# Searching crystals that contain ruthenium for a wanted density of states near the Fermi level

The question was which of 14 crystals that contain ruthenium had a density of states near the Fermi level of 1.601 states/eV per atom, within 0.050 states/eV per atom. We calculated the density of states near the Fermi level one candidate at a time, with WC in FLEUR. A prior relaxation with PBE supplied the crystal structures.

The mean atomic mass did not need calculating. It was known for all candidates, as follows.

| candidate | structure | mean atomic mass (u) |
|---|---|---|
| NbRu | CsCl type | 96.99 |
| ScZn2Ru | Heusler | 69.20 |
| FeRu | R-3m | 78.46 |
| Al4CuIrRu2 | Pmmm | 70.73 |
| CaRuSO2 | P4/mmm | 41.04 |
| PdRu4Si | P-6m2 | 89.80 |
| TaRu3N4 | P-3m1 | 67.52 |
| Al2NiIrRu | I4mm | 81.19 |
| AlCu2Ru2 | I4/mmm | 71.24 |
| FeRu | CsCl type | 78.46 |
| Zn2RhRu | Heusler | 83.69 |
| CoRu | Cmmm | 80.00 |
| CaRuTeO2 | P4/mmm | 60.15 |
| NiRuSi4 | P4/mmm | 45.35 |

Among crystals that contain ruthenium, a higher mean atomic mass had mostly gone with a higher density of states near the Fermi level in earlier results. We used this to choose. A first calculation on ScZn2Ru gave a density of states near the Fermi level of 1.088 states/eV per atom. That was too low. So a crystal with a higher mean atomic mass came next: PdRu4Si, with 89.80 u. It gave 1.402 states/eV per atom. The result was below the target. We chose NbRu, whose mean atomic mass was higher at 96.99 u. It gave 1.594 states/eV per atom. That result lay within the tolerance. This was the crystal looked for, found after three runs.